Among 11 crystals that contain antimony, a crystal is sought whose volume per atom is 31.054 Å³ ± 0.500 Å³. Candidates are calculated one by one with AM05 in SIESTA 5.4.2. The mean atomic mass of each candidate is already known and is listed below.

```
candidate     structure  mean atomic mass (u)
TaPb2SbO6          Amm2                 81.31
SbTe3               R3m                126.14
CuSbSe2            P3m1                 85.81
AlBSb2               Cm                 70.33
In2SbP              R3m                 95.59
In2SbAs             R3m                106.58
Al3SbP2            P3m1                 44.11
Ga3InSbN3            Cm                 60.97
Al2In6Sb5As3         C2                 98.53
AlIn2SbAs2         Imm2                 88.04
BiSb          rock salt                165.37
```

The choice is guided by earlier results for crystals that contain antimony, in which a higher mean atomic mass was mostly accompanied by a larger volume per atom.

The first run, on TaPb2SbO6, yields 16.138 Å³. The value is below the target, which calls for a higher mean atomic mass. BiSb, at 165.37 u, gives 31.753 Å³. The result exceeds the target. The next candidate has a lower mean atomic mass: SbTe3 (126.14 u), giving 30.761 Å³. This crystal is the one sought, and the search ends after three runs.